This section shows how the biaxial strain in the (10-10) plane needed for a band gap of 6.078 eV in Al2O3 (R-3c) can be found by calculation. We accept a deviation of 0.010 eV and use PBE in Quantum ESPRESSO. Only the settings -2.4, -1.6, -0.8 and 0 % are available for the calculations.

Our starting point is 0 %, which gives 5.862 eV. With the first run at an end of the range and its result too low, the remaining candidates lie on one side. −1.6 % is run next and gives 6.021 eV.

A linear estimate from the last two runs places the target near −2.17 %. The closest setting we can use is −2.4 %, and there the result is 6.081 eV. The result meets the target of 6.078 eV within the tolerance, and no further runs are needed.

All of the calculations described above are gathered below, listed in the order in which they were made.

| strain (%) | band gap (eV) |
|---|---|
| 0 | 5.862 |
| −1.6 | 6.021 |
| −2.4 | 6.081 |